## Searching crystals of space group I-42d that contain selenium for a wanted minimum direct gap

The task: find, among 11 crystals of space group I-42d that contain selenium, one with a minimum direct gap of 1.609 eV, to within 0.060 eV. Each candidate is calculated separately with PBE in GPAW. We already know the volume per atom of every candidate from earlier calculations. Here they are.

```
candidate  volume per atom (Å³)
GeSe2                      29.4
ZrSe2                      35.6
SnSe2                      34.3
AlCuSe2                    22.3
ZnCdSe2                    26.3
KInSe2                     34.2
SiSe2                      27.5
LiInSe2                    27.0
ScCuSe2                    24.8
HfSe2                      35.6
AlAgSe2                    25.3
```

Earlier results for crystals of space group I-42d that contain selenium show that a larger volume per atom mostly goes with a larger minimum direct gap. This guides the choice. For GeSe2, the first candidate, the minimum direct gap is 1.680 eV. Above the target. Next candidate: LiInSe2, with a smaller volume per atom of 27.0 Å³. Result: 1.585 eV. This crystal meets the target of 1.609 eV. The search ends after two runs.